### Dependence of the band gap of Ga2TeSe (P6_3mc) on number of layers

The question was at which number of layers the band gap of Ga2TeSe (P6_3mc) comes to 0.37 eV, within 0.04 eV. We answered it with PBE+D3(BJ) calculations in the unnamed code. The calculations are limited to 1, 2, 3 and 4 layers.

The initial run at 3 layers resulted in 0.62 eV. The value was too high, but one run cannot show the direction. We therefore ran a second calculation at 2 layers and obtained 0.93 eV. The last step went the wrong way, so the next run was at 4 layers, on the other side. It gave 0.38 eV. This meets the tolerance. In total, the search required three runs.